# Setting the share of Ga replaced by Al to reach a wanted mean nearest-neighbour distance for GaCdAsS (R3m)

Let us find the share of Ga replaced by Al at which GaCdAsS (R3m) reaches a mean nearest-neighbour distance of 2.4389 Å, to within 0.0020 Å. We try settings one at a time, calculating each with SevenNet 0.13.0 at the SevenNet-0 level. Keep in mind that results can be obtained for 0, 25, 50, 75 and 100 % only, so those are the settings we can check.

Our first try is at 50 %, and it comes out at 2.4265 Å. Since the result is too low and one point says nothing about the trend, we also try 25 %. This gives 2.4388 Å. We are within the tolerance now, and the search stops.